# Adjusting strain along [0001] under uniaxial stress to set the uniaxial stress of FeRuBi2O6 (R3)

Target: a uniaxial stress of 0.69 GPa (tolerance 0.10 GPa) for FeRuBi2O6 (R3), adjusted through the strain along [0001] under uniaxial stress. Method: MACE-MPA-0, MACE. Within this data set, the setting takes the values -1.6, -0.8, +0.8 and +1.6 % only.

At +1.6 %, the first calculation yields 1.38 GPa. Because more stretching needs more tensile stress and the present value is too high, setting -0.8 % was taken next. It gave -0.73 GPa. A straight line through the last two runs reaches the target at about +0.82 %. The nearest available setting is +0.8 %, which gives 0.71 GPa. This meets the target within the tolerance, so the search terminates.